This section looks among 11 crystals that contain iron for one whose volume per atom lies within 0.300 Å³ of 8.462 Å³. Each candidate was calculated in turn with PBEsol in Quantum ESPRESSO.

The candidates and their known mean atomic masses are as follows.

```
candidate   structure  mean atomic mass (u)
FePt           P4/mmm                   125
Li3FeN2          Ibam                    17
Sc5HfFeSb2       Amm2                    78
FeCoPd2          P2/m                    82
FeNi3S8           R-3                    41
FeNi3Pt4         P4mm                   127
LiFePO4          Pnma                    23
MnFeCo3Pd3       Amm2                    76
MgFePbH6        F-43m                    33
TiFe        CsCl type                    52
Sc2Fe          I4/mcm                    49
```

Earlier results for crystals that contain iron show that those with a higher mean atomic mass mostly have a larger volume per atom, and I used this to guide the choice. I began with MgFePbH6, which gave 9.148 Å³. The value was too high. LiFePO4 has a lower mean atomic mass (23 u) and gave 10.221 Å³. Contrary to the rule, LiFePO4 took the value further from the target, which shows that the mean atomic mass alone does not decide. With the result too high, a lower mean atomic mass was called for, and Li3FeN2 (17 u) came next, giving 8.569 Å³. This crystal is the one that was sought, and the search ended after three runs.